Search for a chosen minimum optical phonon frequency among crystals of space group I-42m that contain sulfur

Which of 10 crystals of space group I-42m that contain sulfur has a minimum optical phonon frequency of 73.6 cm⁻¹, within 2.0 cm⁻¹? The minimum optical phonon frequency is calculated for one candidate at a time, with PET-MAD-S 1.6 in UPET.

Earlier calculations give the volume per atom of each candidate. The table below lists them.

```
candidate	volume per atom (Å³)
Be2GaCuS4	16.45
Na2CdSiS4	24.15
Cu3SbS4	19.37
Cu2HgSbS4	21.90
Na2SrSiS4	23.44
LiMg2GaS4	21.47
TaCu3S4	18.64
Cu3AsS4	18.17
Be2AlCuS4	16.37
Be2InCuS4	17.54
```

Earlier results for crystals of space group I-42m that contain sulfur suggest a rule. A larger volume per atom mostly comes with a lower minimum optical phonon frequency. Candidates were chosen with this in mind. Na2SrSiS4 is calculated first. Its minimum optical phonon frequency comes out as 59.3 cm⁻¹. This lies below the target. A smaller volume per atom is needed. Cu2HgSbS4 has 21.90 Å³ and gives 45.9 cm⁻¹. The result for Cu2HgSbS4 moved away from the target. This goes against the rule of thumb. The volume per atom is not all that counts. The search continues. To bring the value up, the next candidate should have a smaller volume per atom. The choice is Cu3SbS4, at 19.37 Å³, which gives 74.4 cm⁻¹. This crystal is the one sought. The search needed three runs in total.